Looking for the biaxial strain in the (100) plane that gives Ta2NbWMo2 (Cmm2) the wanted density

Looking for the biaxial strain in the (100) plane that puts the density of Ta2NbWMo2 (Cmm2) at 13.417 g/cm³ to within 0.008 g/cm³, using SevenNet-l3i5 calculations in SevenNet. The available settings are limited to -1, -0.5, 0, +0.5 and +1 %, and the answer must be sought among these.

Run 1 at 0 % gives 13.503 g/cm³. +1 % is the next setting to try, since the current value is too high and stretching a crystal usually lowers its density. It comes out at 13.413 g/cm³. That is within the tolerance, so the search stops here after two runs. Between the runs, interpolation gives about +0.956 % for exactly 13.417 g/cm³.